Question: at which share of Al replaced by Ti does the density of states near the Fermi level of AlN (rock salt) reach 0.38 states/eV per atom, within 0.01 states/eV per atom? We answer this with PBEsol calculations in VASP. Only the settings 25, 50, 75 and 100 % are available for runs.

The search begins at 25 %, with a result of 0.17 states/eV per atom. Run one sat at the edge of the available settings. The value it gave was too low. So the search can only move one way from here. Next up is 75 %, which gives 0.38 states/eV per atom. That is within the tolerance of the target. The search ends here.